Which of these 9 films that contain antimony reaches an ionisation energy of 5.319 eV, to within 0.050 eV? To find out, we run PBEsol calculations in VASP, one crystal after another.

The table below lists the band gap of each candidate, taken from earlier calculations.

| candidate | crystal structure | film | band gap (eV) |
|---|---|---|---|
| CaZn2SbAs(11-20) | P3m1 | 6.4 Å | 0.588 |
| VSbO4(100) | I-4m2 | 3.9 Å | 2.429 |
| AlBSbAs(11-20) | R3m | 3.8 Å | 1.241 |
| SrZn2SbAs(11-20) | P3m1 | 6.5 Å | 0.587 |
| Al3Ga3Sb2As3P(010) | Cm | 18.4 Å | 0.637 |
| GaIn4Sb3As2(11-20) | R3m | 4.4 Å | 1.170 |
| AlIn4Sb2P3(11-20) | R3m | 8.6 Å | 1.003 |
| Al2InSb3(100) | Imm2 | 8.9 Å | 0.711 |
| Ga4SbAsP2(010) | Cm | 8.0 Å | 0.901 |

In earlier results for films that contain antimony, the ionisation energy was mostly higher where the band gap was larger. We use that to pick the next candidate.

Our first calculation is for GaIn4Sb3As2(11-20), with a result of 4.928 eV. We need to go up, so we try AlBSbAs(11-20), whose band gap of 1.241 eV is larger. The calculation gives 5.310 eV. That matches 5.319 eV within the tolerance, so this crystal is the one, found after two runs.